Mean nearest-neighbour distance of In2AsP (P-4m2) as a function of pressure

The pressure at which In2AsP (P-4m2) attains a mean nearest-neighbour distance of 2.5993 Å, within 0.0030 Å, is sought through calculations with SevenNet-l3i5 in SevenNet 0.13.0. Values exist only at 0, 1, 2 and 4 GPa, with no intermediate settings.

Run one, at 0 GPa, gives 2.6166 Å.

With the current value too high, the search moves to 2 GPa, because pressure usually brings the atoms closer together. This setting gives 2.5862 Å.

A straight line through the last two runs reaches the target at about 1.1 GPa, and the nearest available setting, 1 GPa, gives 2.6005 Å.

As this lies within the tolerance, no further runs are needed. The search took three runs.